Searching crystals of three elements for a given elastic constant C33

Using optB88-vdW calculations in CP2K, one crystal at a time, we look among 9 crystals of three elements for an elastic constant C33 of 221 GPa, within 7 GPa. The mean nearest-neighbour distance of every candidate is already known from earlier calculations, and the values are collected in the following table.

```
candidate	structure	mean nearest-neighbour distance (Å)
ScAgO2	R-3m	2.11
MoTeS	P6_3mc	2.55
LiAlS2	R-3m	2.48
TaReS4	P-6m2	2.44
As2Te2Se	R-3m	2.86
SrSiN2	P4/nmm	2.00
LiTaTe2	P6_3/mmc	2.85
ReSnS4	P-6m2	2.53
AgBiO2	R-3m	2.18
```

Earlier results for crystals of three elements show that mean nearest-neighbour distance and elastic constant C33 mostly move in opposite directions, so that a larger mean nearest-neighbour distance tends to go with a smaller value of elastic constant C33. We use this to guide the choice among the candidates.

The first candidate is LiTaTe2, and its elastic constant C33 comes out as 82 GPa.

That falls short, so we pick a candidate with a smaller mean nearest-neighbour distance, namely TaReS4 (2.44 Å), which yields 73 GPa.

The step to TaReS4 went against the rule of thumb and away from the target. The mean nearest-neighbour distance alone does not settle the matter, so we go on. We are below the target and therefore move to a smaller mean nearest-neighbour distance. For SrSiN2, at 2.00 Å, we find 222 GPa.

This crystal is therefore the one we were looking for.